The question was at which biaxial strain in the (001) plane the volume per atom of ZrRu (CsCl type) reached 16.767 Å³, within 0.060 Å³. It was answered with PBEsol calculations in VASP 6.6.1. Runs were available for -3, -1.5, 0, +1.5 and +3 %, and only for these.

The search began at 0 %, which gave 16.884 Å³.

It is known that stretching a crystal usually gives it more volume. With the value too high, -1.5 % was chosen next and gave 16.578 Å³.

No setting met the tolerance. The target of 16.767 Å³ lay between the results for the neighbouring settings -1.5 % and 0 %, but neither was close enough. The closest was 0 %, with 16.884 Å³, and a straight line between the two results reached the target at about -0.6 %.